Of 9 crystals with the fluorite structure, we looked for one with a maximum zone-centre phonon frequency without LO shift of 1213 cm⁻¹ to within 40 cm⁻¹, calculating the maximum zone-centre phonon frequency without LO shift with PET-OMAD-S in UPET for one candidate at a time. The mean atomic mass was already known for each candidate and is listed below.

```
candidate  mean atomic mass (u)
ZrSe2                     83.06
IrSi2                     82.80
SrCl2                     52.84
LuH2                      59.00
RhSn2                    113.44
ScH2                      15.66
HgF2                      79.53
ZrO2                      41.07
SrH2                      29.88
```

The choice was guided by earlier results for crystals with the fluorite structure: a higher mean atomic mass mostly went with a lower maximum zone-centre phonon frequency without LO shift.

We started with ZrO2, which gave 561 cm⁻¹.

This was too low, so the next candidate had a lower mean atomic mass: ScH2, at 15.66 u. It gave 1193 cm⁻¹.

This crystal was the one sought, which ended the search.